Screening crystals that contain hydrogen for a wanted band gap

Which of these 13 crystals that contain hydrogen has a band gap of 2.3 eV, to within 0.1 eV? We work through them one at a time with LDA in GPAW 26.7.0. Keep in mind that the geometries were taken from a PBE relaxation done beforehand.

Each candidate's mean atomic mass is known in advance and given below.

```
candidate,mean atomic mass (u)
LuH2Cl (P6/mmm),53.1
GaHO2 (Pmn2_1),25.7
BaH2 (P-62m),46.4
NaTeH6O6F (R3),18.1
LiCuH2 (I-42d),18.1
LiH2ClO (Cmcm),12.1
CaPbH4 (Pmn2_1),41.9
BaCaH4 (Pmn2_1),30.2
ScH2Cl (P6/mmm),20.6
YH2Cl (P6/mmm),31.6
NaSnHBr2 (P4/mmm),60.5
TaNbH2O6 (R3),37.2
TaVH (Fdd2),77.6
```

Earlier results for crystals that contain hydrogen show that those with a higher mean atomic mass mostly have a smaller band gap. We use this to guide the choice among the candidates.

Our first calculation is for GaHO2: 2.9 eV. To bring the value down we choose a higher mean atomic mass: YH2Cl has 31.6 u and gives 0.0 eV. A linear estimate from the last two results points to a mean atomic mass of about 26.9 u. The closest remaining candidate is BaCaH4, at 30.2 u. It gives 2.2 eV. That meets the target of 2.3 eV within the tolerance, and the search stops here.